The aim of this numerical experiment is to find, among 15 crystals that contain titanium, one whose transverse speed of sound is 5.27 km/s within 0.20 km/s. The transverse speed of sound is calculated with PBEsol in GPAW, one candidate at a time. For every candidate the mean atomic mass is known in advance, and it is given in the table below.

```
candidate   structure  mean atomic mass (u)
TiNbN2           Pmm2                    42
TiVB2          P4/mmm                    30
TiMoGe2          P4mm                    72
HfTiCl6         Fm-3m                    55
ZrTiN2         P4/mmm                    42
TiSnS4            I-4                    49
TiSi3Ge4        P-43m                    53
HfTiB2         P4/mmm                    62
TiAlNi2       Heusler                    48
Ti3Ag      Cu3Au type                    63
TiSnO4          I-4m2                    38
TiVN2          P4/mmm                    32
Ti3VC4         I4/mmm                    30
TiTaAl6          Cmmm                    49
TiAl2Rh        P4/mmm                    51
```

Among crystals that contain titanium, a higher mean atomic mass has in earlier results mostly gone together with a lower transverse speed of sound. The search uses this to decide which candidate to try. The first candidate is TiTaAl6, for which the transverse speed of sound comes out as 4.43 km/s. Since the result lies below the target, we turn to a crystal with a lower mean atomic mass, namely TiNbN2 at 42 u. It gives 5.21 km/s. This crystal thus meets the target within the tolerance, which concludes the search after two runs.